We determine the share of S replaced by Cl at which the lattice parameter a of MgZnCd2S4 (Pm) reaches 6.613 Å within 0.030 Å, using r2SCAN calculations in the unnamed plane-wave code. Calculations are available only at the following settings: 0, 6.25, 12.5 and 25 %.

The search starts at 12.5 %, giving 6.843 Å.

This is above the target. A second run at 6.25 % establishes the direction and gives 6.695 Å.

Taking the last two results as linear gives about 2.8 % for the target. The nearest available setting is 0 %, with 6.598 Å.

As this is within tolerance of the target value, no further runs are needed.